Using SIESTA with PW91, we determined which pressure brings the lattice parameter a of Y3NbO7 (Cmmm) to 7.290 Å, allowing a deviation of 0.020 Å. Runs are available at 0, 5, 10 and 20 GPa and at no other settings.

The initial setting of 0 GPa results in 7.401 Å. The value obtained so far is too high. Since pressure usually shortens the lattice parameters, the next run was made at 5 GPa, which gives 7.291 Å. As this falls within the tolerance, the search stops, having taken two runs in total.